Using r2SCAN in VASP, we look for the pressure that brings the Fermi velocity of TiNbSiGe (Pmmm) to 5.07 ×10⁵ m/s, within 0.01 ×10⁵ m/s. The geometries used here come from an earlier relaxation with PBE. Keep in mind, though, that runs are possible at 0, 2.5, 5 and 10 GPa and nowhere in between.

Our opening run at 0 GPa yields 4.99 ×10⁵ m/s. An extreme setting was tried first, and its value is too low. The search therefore moves to the remaining side, starting with 2.5 GPa, which yields 5.02 ×10⁵ m/s. A straight line through the last two runs reaches the target at about 6.7 GPa. The nearest setting we can use is 5 GPa, and it gives 5.07 ×10⁵ m/s. That result is within the tolerance, and the search ends.